### Searching crystals that contain indium for a target band gap

We search 9 crystals that contain indium for a band gap of 1.8 eV, allowing 0.1 eV. One candidate at a time is calculated with HSE06@PBE in GPAW. The geometries are those obtained by relaxing each crystal with LDA. The table below lists the mean atomic mass of every candidate, known beforehand.

```
candidate,structure,mean atomic mass (u)
AlGaIn6N8,P3m1,56.1
YGaInN3,Cm,52.6
Ga2InP3,Cc,57.9
Ga3InAs3P,Pm,72.5
InHO2,Pnnm,37.0
AlInO3,C2/m,38.0
AlGa2In3P6,Cm,58.1
GaIn2P3,P3m1,65.4
AlGa2InP4,Cm,50.6
```

Among crystals that contain indium, a higher mean atomic mass mostly goes with a smaller band gap, as earlier results show. The search uses this to pick candidates.

The first candidate is InHO2, with a band gap of 3.8 eV. This is too high, so the next candidate has a higher mean atomic mass: Ga3InAs3P, at 72.5 u. It gives 1.1 eV. From a straight line through the two latest results, the target lies at a mean atomic mass of roughly 63.3 u. We take GaIn2P3, with 65.4 u, and obtain 1.5 eV. Joining the last two results by a straight line gives a mean atomic mass of about 60.1 u. Among those left, AlGa2In3P6, at 58.1 u, is nearest. Its result is 2.0 eV. Outcome of the search: no crystal found. The guiding rule, applied to the data collected, narrows the mean atomic mass of the wanted crystal to the range from 58.1 u to 65.4 u. No candidate left untried has a mean atomic mass inside it. Closest so far: AlGa2In3P6, at 2.0 eV.